Searching among crystals of space group Cmc2_1 that contain sulfur for a prescribed mean nearest-neighbour distance

Which of 10 crystals of space group Cmc2_1 that contain sulfur has a mean nearest-neighbour distance of 2.54 Å, within 0.01 Å, is examined here with PBEsol in GPAW 26.7.0, the mean nearest-neighbour distance being calculated for one candidate at a time. For all candidates the mean atomic mass is available beforehand, as given below.

```
candidate,mean atomic mass (u)
Mg2HgSe2S,73.2
Mg2ZnSe2S,50.7
Na2Se2S,47.2
K2S3,34.9
Mg2CdSe2S,58.5
NaLiS3,25.2
Li2S3,22.0
Mg2PbSe2S,74.3
RbNaS3,40.9
Cs2S3,72.4
```

In earlier results for crystals of space group Cmc2_1 that contain sulfur, crystals with a higher mean atomic mass were mostly found to have a larger mean nearest-neighbour distance, and this was taken into account in choosing the next candidate.

Calculation of Li2S3 as the first candidate yields 2.26 Å.

This result is too low, so a crystal with a higher mean atomic mass is taken next: Mg2PbSe2S, with a mean atomic mass of 74.3 u. It gives 2.53 Å.

The target of 2.54 Å is reached within the tolerance, and the search was completed after two runs with this crystal.